Matching a wanted effective electron mass within crystals of space group I-4m2

The search covers 11 crystals of space group I-4m2. Target: an effective electron mass of 0.39 mₑ, within 0.06 mₑ. Each candidate is calculated in turn, with PBE in CP2K 2026.2.

Earlier calculations supply the band gap for each candidate. The table below gives them.

| candidate | band gap (eV) |
|---|---|
| Sc2GeSe4 | 0.5 |
| Al2GaSb2As | 0.3 |
| MgHg2S3 | 0.4 |
| Ga3As2P | 0.5 |
| ZrHfSi2S8 | 1.4 |
| AlIn2N3 | 0.4 |
| LaV2InO8 | 2.1 |
| Sc2GeS4 | 0.6 |
| LaYP2O8 | 5.4 |
| Si3GePb4C8 | 1.2 |
| Al2GaSb3 | 0.6 |

Earlier results cover crystals of space group I-4m2. In these, the effective electron mass is mostly larger where the band gap is larger. The search uses this as a guide.

1. Candidate one is LaV2InO8. Result: 1.52 mₑ.
2. Too high. Al2GaSb2As, with a smaller band gap of 0.3 eV, comes next. It yields 0.04 mₑ.
3. The result falls short of the target. So the search moves to a larger band gap, picking Si3GePb4C8 (1.2 eV). The result is 0.31 mₑ.
4. The linear estimate calls for a band gap near 1.5 eV. The closest remaining candidate is ZrHfSi2S8, with 1.4 eV. The result is 0.36 mₑ.

This is the crystal sought. The search ends after four runs.